**Finding the share of Al replaced by Ga that gives MgAl2O4 (spinel) the wanted band gap**

We want to find the share of Al replaced by Ga at which MgAl2O4 (spinel) has a band gap of 3.457 eV, give or take 0.090 eV. To find it, we run PBEsol in VASP 6.6.1. The set of possible runs is limited to 0, 25, 50, 75 and 100 %.

So first we try 100 %. That gives 3.263 eV. So the opening run was at the edge of the range, and it gave too low a value. There is no room to go further out, which means every remaining candidate is on one side. We take 75 % next and get 3.482 eV. This is close enough to the target of 3.457 eV, and we can stop.